Calculations with PBEsol in VASP were used to find the pressure at which the transverse speed of sound of TiSi2 (Fddd) came to 5.524 km/s, to within 0.010 km/s. Runs were available for 0, 4, 8 and 12 GPa, and only for these.

At 0 GPa, the starting point, the result was 5.369 km/s. The value from the first run was too low. That run had used an extreme setting, so all remaining settings lay on one side of it, and 4 GPa came next, giving 5.456 km/s. A linear estimate from the last two runs put the target at about 7.1 GPa. The run was made at 8 GPa, the closest setting available, and gave 5.531 km/s. At 8 GPa the value was 5.531 km/s, close enough to 5.524 km/s to end the search.